Target Fermi velocity for ZnRuP2 (R3m), varying the biaxial strain in the (0001) plane

This search looks for the biaxial strain in the (0001) plane that brings the Fermi velocity of ZnRuP2 (R3m) to 3.44 ×10⁵ m/s, within 0.03 ×10⁵ m/s, using PBE in SIESTA. Geometries come from an earlier relaxation with PBEsol. We can run at 0, +0.8, +1.6 and +2.4 %, nothing in between.

First run at +2.4 % gives 3.29 ×10⁵ m/s. Result too low at the extreme setting used first. Only one side is left to try, starting with +0.8 %: 3.62 ×10⁵ m/s. A linear estimate from the last two runs points to about +1.67 %. The closest available setting, +1.6 %, gives 3.43 ×10⁵ m/s. Close enough to 3.44 ×10⁵ m/s, and the search stops here.